Runs with PBEsol in VASP determine at which share of Mo replaced by W the electron affinity of MoTe2 (single layer) equals 3.70 eV, within 0.01 eV. For this question, the workflow performs runs at 0, 33.3, 66.7 and 100 % and at no intermediate setting.

Starting at 66.7 %, the calculation gives 3.63 eV. Too low, and with only one run the right direction is unclear, so we probe 0 %, which returns 3.73 eV. A linear estimate from the last two runs puts the target near 20 %. We run at 33.3 %, the closest available setting, and obtain 3.71 eV. The result matches the target of 3.70 eV within the tolerance, and the search stops after three runs.